Find the pressure for which the lattice parameter c of H10C15O2 (P-1) is 14.484 Å, to within 0.020 Å. The lattice parameter c comes from r2SCAN+D3(BJ) calculations in the unnamed code. The available settings are 0, 0.5, 1 and 2 GPa. There are no runs at any other setting.

The first run is at 0 GPa and gives 14.735 Å. We know that pressure usually shortens the lattice parameters. With the current value too high, that points to 0.5 GPa, and the run there gives 14.648 Å. A linear estimate from the last two runs gives about 1.44 GPa. The closest available setting is 1 GPa, and it gives 14.540 Å. Same direction, one step further: 2 GPa, with 14.416 Å. The search ends without a match. The target of 14.484 Å falls between the results for 1 GPa and 2 GPa, which are neighbours, but both miss the tolerance. 1 GPa comes closest with 14.540 Å. Interpolating linearly gives about 1.45 GPa for the target.